Using VASP with PBE+D3(BJ), we searched for the biaxial strain in the (0001) plane that brought the mean nearest-neighbour distance of NbVS4 (P-6m2) to 2.419 Å, within a tolerance of 0.001 Å. Only the settings 0, +0.75, +1.5 and +2.25 % were available for the calculations.

The search began at 0 %, which gave 2.406 Å.

Because stretching a crystal usually moves its atoms apart and the last result was too low, the search proceeded to +0.75 %. This run gave 2.412 Å.

A straight line through the last two runs reached the target at about +1.63 %. The nearest available setting, +1.5 %, gave 2.419 Å.

The target of 2.419 Å was thus met within the tolerance, and no further runs were made.

All runs described above are listed below in the order in which they were carried out.

```
strain (%)  mean nearest-neighbour distance (Å)
0                                         2.406
0.75                                      2.412
1.5                                       2.419
```